The question here is which strain along [100] under uniaxial stress gives MnFe2Ni5Pt4 (Pmmm) a volume per atom of 12.51 Å³, within 0.01 Å³, and we settled it with PBEsol calculations in VASP 6.6.1. Calculations are available only at -2, -1, 0, +1 and +2 %, so the answer is limited to these settings.

Starting at 0 %, we obtain 12.43 Å³. The value so far is too low, and since stretching a crystal usually gives it more volume, the next run moved to +2 %, which gave 12.51 Å³. The result falls within the tolerance, so no further runs are needed. In total the search took two runs.